The target is a band gap of 1.940 eV, within 0.060 eV, among 9 crystals that contain phosphorus. The band gap is obtained for one candidate at a time from mTASK calculations in VASP. The calculations were performed on structures relaxed beforehand with HSE06. The mean atomic mass of each candidate is already known and is listed below.

```
candidate      structure  mean atomic mass (u)
Zn3P2           P4_2/nmc                    52
Cd2Sn2AsP3            C2                    79
MgSnBiP       I2_12_12_1                    96
Cd2Si2AsP3            C2                    56
Cd2Ge2AsP3            C2                    67
CdSiP2             I-42d                    51
ZnAlPS               R3m                    39
MgGeP2             I-42d                    40
Mg2Ge2SbAs2P          C2                    62
```

Among crystals that contain phosphorus, a higher mean atomic mass has mostly gone with a smaller band gap in earlier results, and the search makes use of this.

1. For Cd2Sn2AsP3, the first candidate, the calculated band gap is 1.245 eV.
2. As the value falls short of the target, the next candidate is chosen with a lower mean atomic mass. This is Mg2Ge2SbAs2P (62 u), which yields 1.908 eV.

The result matches the target of 1.940 eV, so this is the crystal that was looked for.